Locating the biaxial strain in the (0001) plane at which YCr2BiO6 (R3) attains a target density

Calculations with MACE-MPA-0, performed in MACE, are used to determine the biaxial strain in the (0001) plane at which the density of YCr2BiO6 (R3) equals 6.207 g/cm³ to within 0.009 g/cm³. Within this study, a crystal can be evaluated at 0, +1.2, +2.4 and +3.6 % only.

A first calculation is made at 0 % and returns 6.398 g/cm³. So far the value is too high. It is known that stretching a crystal usually lowers its density. The search therefore moves to +2.4 %, and the result is 6.277 g/cm³.

According to a linear estimate based on the last two runs, the target should be met at about +3.8 %. At +3.6 %, the nearest setting that can be used, the result is 6.211 g/cm³. At +3.6 % the value of 6.211 g/cm³ meets the target, and the search concludes after three runs.